The question is at which biaxial strain in the (110) plane the mean nearest-neighbour distance of CdSe (zinc blende) reaches 2.650 Å, within 0.001 Å. I answer it with r2SCAN-L calculations in VASP. Runs are available only at -3, -2, -1 and 0 %.

At 0 % the result is 2.670 Å. The value so far is too high. Since stretching a crystal usually moves its atoms apart, I moved to -1 %, which gave 2.659 Å.

A linear estimate from the last two points puts the target near -1.8 %. I ran the closest setting, -2 %, and got 2.650 Å. That meets the target within tolerance. I ended the search after three runs.